## Finding the strain along [001] under uniaxial stress at which ZrHf3O8 (Amm2) has a given minimum direct gap

Find the strain along [001] under uniaxial stress for which the minimum direct gap of ZrHf3O8 (Amm2) equals 4.86 eV, within 0.01 eV. The calculations use r2SCAN and run in VASP. Only the following settings can be computed: -2, -1, 0, +1 and +2 %.

The first run is at +1 %. It gives 5.08 eV. Too high. With one point we cannot tell which way to move. So we try 0 %. The result is 5.06 eV. The value moved toward the target but did not reach it. So we continue to -2 %. It gives 4.86 eV. This meets the target of 4.86 eV within the tolerance. The search took three runs.